Searching crystals of space group Pmmm for a wanted mean nearest-neighbour distance

We want to find which of 13 crystals of space group Pmmm has a mean nearest-neighbour distance of 2.18 Å, within 0.04 Å. We calculate the mean nearest-neighbour distance for one candidate at a time with r2SCAN in VASP.

For every candidate, the mean atomic mass is already known. The table shows these values.

```
candidate     mean atomic mass (u)
ZrVPd2Si4                    58.42
ZrNbSiGe                     71.21
ZrHf3O8                      62.89
ZrGeO4                       37.98
ZrTaSiGe                     93.22
CdPb3Te3Se                  149.47
Hf2TiNbSi4                   76.26
CdHg2SnTe4                  142.84
Nb2Ni5Pd5                    84.28
Ta3NbSi4                     93.51
BaSrZrTiO6                   46.00
NaSc2AgTeSe3                 73.16
HfTiNb2Si4                   65.56
```

For crystals of space group Pmmm, earlier results link a higher mean atomic mass to a larger mean nearest-neighbour distance in most cases, and this guides the choice.

Our first calculation treats Nb2Ni5Pd5 and gives a mean nearest-neighbour distance of 2.62 Å. This is above the target, so we pick a crystal with a lower mean atomic mass next: BaSrZrTiO6, with a mean atomic mass of 46.00 u. It gives 2.17 Å. The result for BaSrZrTiO6, 2.17 Å, meets the target, and we stop after two runs.